# Screening of crystals that contain calcium for a chosen longitudinal speed of sound

The question here is which of 12 crystals that contain calcium has a longitudinal speed of sound of 6.21 km/s, within 0.20 km/s. I calculated the longitudinal speed of sound for one candidate at a time with SevenNet-l3i5+D3(BJ) in SevenNet.

I list below the mean nearest-neighbour distance of the candidates, as known from earlier calculations.

| candidate | structure | mean nearest-neighbour distance (Å) |
|---|---|---|
| Ca4HfSn3O12 | P-1 | 2.1286 |
| NaCaBO3 | C2/c | 1.7330 |
| Ca4PdS6 | R-3c | 2.5700 |
| CaMg4O5 | Immm | 2.1120 |
| CaMg2Bi2 | P-3m1 | 2.9757 |
| CaMg2N2 | P-3m1 | 2.2075 |
| Ca2TiSiO6 | P4/mmm | 1.9658 |
| BaCaHf2O6 | P4/mmm | 2.2212 |
| BaCaSn2O6 | P4/mmm | 2.2063 |
| CaLiGaAs2 | P3m1 | 2.5554 |
| Ca4Al6SO12 | I-43m | 1.8932 |
| Ca2TaAlO6 | P4/mmm | 2.0390 |

In earlier results for crystals that contain calcium, those with a larger mean nearest-neighbour distance mostly had a lower longitudinal speed of sound. I relied on this when choosing the next candidate.

A first calculation for CaMg4O5 gave 8.81 km/s. To bring the value down, I chose CaLiGaAs2, whose mean nearest-neighbour distance is larger at 2.5554 Å. Its result was 4.26 km/s. A straight line through the last two results put the target at a mean nearest-neighbour distance of about 2.3654 Å. Of the remaining candidates, BaCaHf2O6 came nearest (2.2212 Å) and gave 6.22 km/s. Its value matches the target of 6.21 km/s within the tolerance, so this is the crystal I was looking for.